A target ionisation energy: choosing among films that contain gallium

Suppose we need an ionisation energy of 5.72 eV, within 0.08 eV, and have 13 films that contain gallium to choose from. Using r2SCAN+rVV10 in VASP 6.6.1, we calculate the ionisation energy of one candidate after another. The structures used here come from an earlier relaxation with r2SCAN, a different method. From earlier calculations we already know the band gap for each candidate:

```
candidate         crystal structure    film  band gap (eV)
Ga2InSb3(100)                 I-4m2   8.8 Å           0.69
GaInAsN(11-20)                 P3m1   7.5 Å           0.81
GaAlAs2(11-20)                  R3m   8.0 Å           1.38
Al2GaN3(11-20)                P-3m1   8.7 Å           0.86
Ga2PN(11-20)                    R3m   7.0 Å           1.29
GaSb(10-10)                wurtzite  15.2 Å           0.61
AlGaS3(010)                      Cc  12.8 Å           2.54
ScAl2GaO6(10-10)              P-3m1  10.9 Å           2.96
GaBN2(11-20)                   P3m1   7.2 Å           2.37
GaInS3(110)                    C2/m  11.0 Å           0.48
Ga2AsN(11-20)                   R3m   3.6 Å           2.36
Ga2O3(0001)                    R-3c   9.0 Å           3.47
GaIn2Sb3(010)                  Imm2   6.8 Å           0.20
```

Earlier results show a rule for films that contain gallium: if the band gap is larger, the ionisation energy is mostly higher too. The choice follows this rule.

1. Starting with GaIn2Sb3(010), we get an ionisation energy of 4.70 eV.
2. That is too low, so the next crystal should have a larger band gap: GaAlAs2(11-20), with 1.38 eV. It gives 5.46 eV.
3. Too low. We pick a crystal with a larger band gap, Ga2AsN(11-20) (2.36 eV), and get 5.71 eV.

So this is the crystal we wanted, found after three runs.